Problem: which of 10 crystals that contain aluminium has a formation energy of -0.399 eV/atom, within 0.080 eV/atom? The formation energy is calculated with PBE in CP2K, one candidate at a time.

From earlier calculations, the candidates have the mean nearest-neighbour distances shown in the table.

```
candidate           mean nearest-neighbour distance (Å)
SrAl2Ga2 (Imm2)                                  2.7744
Al5Ni2Cu (Pm)                                    2.4957
Sc5AlN6 (C2/m)                                   2.1928
AlGaO3 (R-3c)                                    1.8672
Ti4AlInC2 (P-6m2)                                2.3286
Al3W2 (Fmmm)                                     2.6923
LaLuAl2O6 (P4/mmm)                               2.0172
TiAlRu2 (Heusler)                                2.6416
AlGaIn2N4 (Cm)                                   1.9969
Li2AlGaTe4 (I-4)                                 2.6772
```

Guide for the choice: in earlier results for crystals that contain aluminium, the formation energy is mostly higher where the mean nearest-neighbour distance is larger. The first candidate is LaLuAl2O6, with a formation energy of -3.148 eV/atom. The result lies below the target, so SrAl2Ga2, whose mean nearest-neighbour distance is larger at 2.7744 Å, is tried. It gives -0.330 eV/atom. Since this result meets the target within the tolerance, this crystal is the answer.